This entry follows a search through 14 crystals that contain scandium for an effective hole mass of 1.52 mₑ, within 0.08 mₑ. Each candidate is calculated in turn with PBE, using CP2K 2026.2. For the structures, we relied on a prior relaxation with PBEsol.

The table below lists the band gap of each candidate, as found in earlier calculations.

```
candidate    structure  band gap (eV)
Sc6AlGaN8         P3m1           0.91
Sc3Ga2N5          R-3m           0.94
Sc4AlGaAs6        P3m1           0.88
ScInSi2O7           C2           3.67
Sc2Al3Ga3N8         Pm           2.86
Sc4Al3N7          Immm           0.48
Sc3AlInN5         Imm2           1.06
YSc3B2N6            Cm           2.09
ScAl2GaN4         R-3m           1.26
KScTi2O6          Pmm2           2.95
Sc2AlGaN4       P4/mmm           0.38
YSc2InN4            Cm           0.75
Sc4InN5           C2/m           0.74
ScAlCu2O4         P312           2.15
```

For crystals that contain scandium, earlier results point to a rule: a larger band gap usually means a larger effective hole mass. That guides the choice of candidates.

1. The search begins with Sc3AlInN5, at 0.47 mₑ.
2. Since that is too low, we pick YSc3B2N6, whose band gap is larger at 2.09 eV. Its result is 1.53 mₑ.

This is the crystal the search was after, found after two runs.